Finding a target formation energy among crystals of space group Cmcm

This entry searches 14 crystals of space group Cmcm for a formation energy of −2.3048 eV/atom, within 0.1000 eV/atom. Each candidate is calculated in turn with LDA in VASP 6.6.1. The mean atomic mass is available for all candidates before the search. The list follows.

```
candidate	mean atomic mass (u)
LiV2O5	23.6
VGaO4	30.8
TiNi	53.3
WSiSn	110.2
LiNb2O5	34.1
Ir2W	189.4
CaTi2O5	27.0
CaSn2O5	44.7
BaGe2Sn	100.3
MnBiO4	54.7
B3P2N	18.1
SrSi	57.9
SiGe3	61.5
ReBiO4	76.5
```

For crystals of space group Cmcm, the mean atomic mass and the formation energy mostly rise together. Earlier results show this. The choice of the next candidate follows it.

1. First candidate: ReBiO4, with a formation energy of −1.8111 eV/atom.
2. This is too high. A crystal with a lower mean atomic mass is next: MnBiO4, with 54.7 u. It gives −1.6437 eV/atom.
3. The run for MnBiO4 went the wrong way. The mean atomic mass evidently does not settle the outcome by itself. Being too high, this led us to a candidate with a lower mean atomic mass, namely VGaO4 (30.8 u), for which the calculation gives −2.4622 eV/atom.
4. Linear estimate from the last two results: mean atomic mass of about 35.4 u. Nearest remaining candidate: LiNb2O5, at 34.1 u. Result: −2.9185 eV/atom.
5. LiNb2O5 did not behave as the rule of thumb expects. Its result went further from the target. So the mean atomic mass alone does not decide. To raise the value, TiNi is calculated (mean atomic mass 53.3 u, higher): −0.4312 eV/atom.
6. By a straight line through the last two results, the target lies at a mean atomic mass of about 38.8 u. Among those not yet calculated, CaSn2O5 is closest, with 44.7 u. Its result is −2.3504 eV/atom.

The crystal meets the target. No further candidates are needed.